Screening films that contain indium for a target band gap

Problem: which of 9 films that contain indium has a band gap of 2.24 eV, within 0.06 eV? The band gap is calculated for one candidate at a time with r2SCAN in the unnamed code. The mean nearest-neighbour distance of each candidate is known from earlier calculations and is listed in the table below.

```
candidate,crystal structure,film,mean nearest-neighbour distance (Å)
AlGa2In3P6(100),C2,12.0 Å,2.3995
AlGaIn2P4(010),Cm,4.0 Å,2.3441
Al2Ga2InSb5(11-20),R3m,4.4 Å,2.6298
ScAlIn2N4(010),Cm,6.8 Å,1.9544
InHgPSe(11-20),R3m,8.4 Å,2.5100
InCu4Ag2Sn(100),–,"9 Å, In at the surface",2.6572
InAgSe2(100),P4/nmm,7.8 Å,2.6243
Y3In2N5(11-20),R-3m,3.4 Å,2.1410
In5Sb2AsP2(010),Cm,6.5 Å,2.6171
```

To guide the choice, we use a trend from earlier results for films that contain indium: those with a larger mean nearest-neighbour distance mostly have a smaller band gap.

To start, we take Al2Ga2InSb5(11-20), which gives 1.46 eV.

To bring the value up, the next candidate has a smaller mean nearest-neighbour distance: AlGaIn2P4(010) (2.3441 Å). It returns 2.25 eV.

That result matches the target of 2.24 eV, and the search stops after two runs.